Our candidates are 11 crystals that contain yttrium. The goal is an effective electron mass of 0.248 mₑ, within 0.030 mₑ. Each calculation uses PBEsol in Quantum ESPRESSO and covers one crystal.

First, the minimum direct gap of every candidate. Earlier calculations give these values:

```
candidate	structure	minimum direct gap (eV)
YScGaN3	I4mm	0.61
Y2SiGeO7	C2/m	4.45
LaYAl2O6	I-42m	3.62
Y6ScInN8	C2/m	0.67
YTaO4	I4_1/amd	4.39
Y3AlO6	Cm	3.95
LaYAl2Se6	R32	0.65
SrY2TiO6	R32	2.40
YAlInN3	P2_1	2.19
Cs2NaYBr6	Fm-3m	4.18
Y6ScInN8	P2/m	0.41
```

We can lean on earlier results for crystals that contain yttrium. In those, crystals with a larger minimum direct gap mostly had a larger effective electron mass. The choice follows this trend.

We begin with Cs2NaYBr6 and get 1.210 mₑ.

The result is too high. We move to a smaller minimum direct gap and take Y6ScInN8 (P2/m) (0.41 eV). It gives 0.213 mₑ.

From the last two results, a straight line points to a minimum direct gap of roughly 0.54 eV. We take YScGaN3, with 0.61 eV, as the closest. It gives 0.259 mₑ.

It meets the target within the tolerance. We have found our crystal.